At which pressure does the band gap of BiSCl (Pnma) come to 1.59 eV? The tolerance is 0.01 eV. To answer this, I ran PBE+D3 calculations in CP2K 2026.2. Runs are possible only at the following settings: 0, 1.5, 3 and 6 GPa.

The first run, at 0 GPa, gives 1.71 eV. A value above the target at the end of the range leaves only one direction open. The run with 1.5 GPa comes next and gives 1.67 eV. The direction of the last step was correct. It was just too small. A run further on, at 3 GPa, gives 1.65 eV. A straight line through the last two runs reaches the target at about 7.5 GPa. The nearest available setting is 6 GPa. It gives 1.59 eV. This result is within the tolerance of the target. The search ends here.